The question here is at which pressure the volume per atom of MnCuO2 (P4/mmm) comes to 10.06 Å³, to within 0.03 Å³. Calculations with PBE in VASP are used to find it. For this question, results are available only for 0, 1.5, 3, 4.5 and 6 GPa.

A first run at 0 GPa gives a value of 10.53 Å³. We know that pressure lowers the volume per atom. With the current value too high, this points to 1.5 GPa as the next setting, and the run there gives 10.36 Å³. By a linear estimate through the last two runs, the target lies near 4.1 GPa. The run at 4.5 GPa, the nearest available setting, gives 10.05 Å³. This value is close enough to the target, so the search is finished.